### Finding the pressure that gives ZrAs (P6_3/mmc) a chosen lattice parameter a

The question is which pressure brings the lattice parameter a of ZrAs (P6_3/mmc) to 3.7002 Å, within 0.0070 Å. Runs with PBEsol in the unnamed plane-wave code are used to find it. The available runs cover the settings 0, 4, 8 and 16 GPa. No other setting can be run.

Starting at 0 GPa, the calculation returns 3.7811 Å.
The value obtained so far was too high. It is known that pressure usually shortens the lattice parameters. The next run therefore used 8 GPa, on the side this points to. It gave 3.7025 Å.
This value is within the tolerance. The search ends after two runs.